**A search of crystals of space group P6_3mc for a specified maximum zone-centre phonon frequency without LO shift**

We sought, among 12 crystals of space group P6_3mc, a crystal with a maximum zone-centre phonon frequency without LO shift of 211.31 cm⁻¹ to within 20.00 cm⁻¹. Candidates were calculated one after another with PET-MAD-S 1.6 using UPET. The known values of the mean atomic mass for the candidates are given in the following table.

```
candidate  mean atomic mass (u)
K6MgTe4                      70
LiAlPI                       48
VSiC2                        26
MgBeSe2                      48
MoSiC2                       37
CaGa2GeTe                    76
NbMoCN                       54
Zn2SeS                       60
NaHgP                        85
KSnP                         63
CdTe                        120
Cd2SeS                       84
```

Among crystals of space group P6_3mc, a higher mean atomic mass has mostly been found together with a lower maximum zone-centre phonon frequency without LO shift in earlier results, and the selection of candidates was guided accordingly. The first candidate, KSnP, gives a maximum zone-centre phonon frequency without LO shift of 304.51 cm⁻¹. As the result exceeds the target, we turned to a crystal with a higher mean atomic mass, namely CaGa2GeTe (76 u), which yields 240.46 cm⁻¹. Linear estimation from the two most recent results points to a mean atomic mass of about 82 u. Among the remaining crystals, Cd2SeS, with 84 u, is closest and gave 282.80 cm⁻¹. The value for Cd2SeS departs further from the target, against the expected trend, so the mean atomic mass evidently does not determine the outcome alone. With the value above the target, the search moved to NaHgP, a crystal with a higher mean atomic mass (85 u), which gives 222.74 cm⁻¹. With the tolerance met, this crystal is identified as the one sought.